This section follows a search through 16 crystals that contain indium for a formation energy of −0.835 eV/atom, with a tolerance of 0.050 eV/atom, where each candidate was calculated in turn with PBE in Quantum ESPRESSO.

Known from earlier work, the mean nearest-neighbour distance of each candidate appears in the table below.

| candidate | structure | mean nearest-neighbour distance (Å) |
|---|---|---|
| Y2Sc2AlInN6 | C2 | 2.1925 |
| In2SbAs | P3m1 | 2.7321 |
| TaInS2 | P-6m2 | 2.5827 |
| Ga3InAsN3 | Amm2 | 2.0538 |
| In3Cd2Ag3 | P-6m2 | 2.9976 |
| InAuSn2 | P-3m1 | 2.9294 |
| InAlN2 | Pmc2_1 | 1.9730 |
| GaIn2BN4 | Cm | 1.8115 |
| Sc3GaIn2N6 | P31m | 2.0661 |
| InAlN2 | P4/mmm | 2.2253 |
| AlIn5Sb6 | Immm | 3.0756 |
| In3CuAg2Au9 | P3m1 | 2.7351 |
| AlInO3 | P6_3/mmc | 1.9577 |
| ScIn3N4 | Pm-3m | 2.3343 |
| LiIn2Ge | F-43m | 3.0897 |
| AlIn | P4/mmm | 3.1159 |

For crystals that contain indium, previous results indicate that the formation energy is mostly higher when the mean nearest-neighbour distance is larger, and the search made use of this.

Starting with LiIn2Ge, the calculation yields −0.010 eV/atom.

Since the result lies above the target, the next candidate has a smaller mean nearest-neighbour distance. It is TaInS2, at 2.5827 Å, and it gives −0.884 eV/atom.

That matches −0.835 eV/atom within the tolerance, so this crystal is the one being looked for.